Among 11 crystals of space group R3m, we look for a crystal whose minimum direct gap equals 2.686 eV within 0.100 eV. Each candidate is calculated in turn with SCAN in VASP.

For every candidate, the mean atomic mass is already known and appears in the following table.

```
candidate    mean atomic mass (u)
B5SbAs4                        48
NaPCO                          20
Al4InP5                        38
GaBN2                          27
Cd2SeS                         84
AlBN2                          16
Bi3AsSe3                      134
Mg2AsI                         63
Be2Cd2Te3Se                    88
InBN2                          38
ScGaO3                         33
```

Among crystals of space group R3m, a higher mean atomic mass mostly goes with a smaller minimum direct gap in earlier results. We use this trend to choose the next candidate.

1. The search begins with B5SbAs4, which yields 1.893 eV.
2. This is too low, so we turn to a crystal with a lower mean atomic mass: GaBN2, with 27 u, gives 3.709 eV.
3. Since the result is too high, the next candidate has a higher mean atomic mass. For Al4InP5 (38 u), we obtain 2.470 eV.
4. Since the result is too low, the next candidate has a lower mean atomic mass. For ScGaO3 (33 u), we obtain 2.640 eV.

With this result, the search finds the crystal that matches the target of 2.686 eV.